The goal is a lattice parameter a of 2.7027 Å for Ru (hcp), give or take 0.0005 Å. The question is what share of Ru replaced by Ag gets there. We use r2SCAN calculations in the unnamed code to find out. Runs were possible at a fixed set of settings only. These were 0, 2.78, 4.17 and 6.25 %.

At 4.17 %, the calculation gives 2.7101 Å. That is too high. One run does not show which way to go, so we try 0 %. It gives 2.7026 Å. The target is reached, and the search ends after two runs. To hit 2.7027 Å exactly, the setting would be roughly 0.06 %, judging by interpolation between the runs.